The question addressed here is which share of Al replaced by In gives AlP (zinc blende) a lattice parameter a of 5.9115 Å, with a tolerance of 0.0200 Å. The answer is obtained from PET-OMat-S calculations in UPET. Runs can be carried out at 0, 25, 50, 75 and 100 % only.

The search begins at 0 %, where the result is 5.5080 Å. At the extreme setting used first, the computed value is too low. The remaining settings lie on a single side, and 50 % is taken next. It gives 5.7226 Å.

The straight line through the two latest results crosses the target at about 94 %. Accordingly, the next run is made at 100 %, the closest available setting. It gives 5.9590 Å. The target lies between the results at 50 % and 100 %, so the next run is made at 75 %, between the two. It gives 5.8366 Å. No available setting reproduces 5.9115 Å within the tolerance. The neighbouring settings 75 % and 100 % bracket the target, and the better of them, 100 %, gives 5.9590 Å. A straight line through both results reaches the target at approximately 90 %.